Goal: a volume per atom of 26.4 Å³, within 0.3 Å³, among 14 crystals that contain arsenic. One candidate per run, calculated with LDA in CP2K 2026.2. The following table gives the mean atomic mass of every candidate, known in advance.

```
candidate           mean atomic mass (u)
In3AsP2 (I-4m2)                     80.2
B4AsP3 (Amm2)                       26.4
AlGa4InAs6 (Cm)                     72.5
NaMnAs (P4/nmm)                     50.9
Ga4SbAsP2 (Cm)                      67.2
AlGaInAs3 (Imm2)                    72.7
YCuAs2 (P4/nmm)                     75.6
Ga3SbAs4 (P3m1)                     78.8
MnAs (zinc blende)                  64.9
Al4Sb2AsP (R3m)                     57.2
SbAsTe2S (R3m)                      96.8
Al6As3P2N (P31m)                    38.6
Ga4Sb3As (P3m1)                     89.9
Al3Ga2As5 (C2)                      59.5
```

The choice is guided by earlier results for crystals that contain arsenic: a higher mean atomic mass there mostly comes with a larger volume per atom.

First, In3AsP2 is calculated. Its volume per atom is 25.8 Å³. This is too low, so the next candidate has a higher mean atomic mass: Ga4Sb3As, with 89.9 u. It gives 26.4 Å³. This is the crystal being looked for. The search ends after two runs.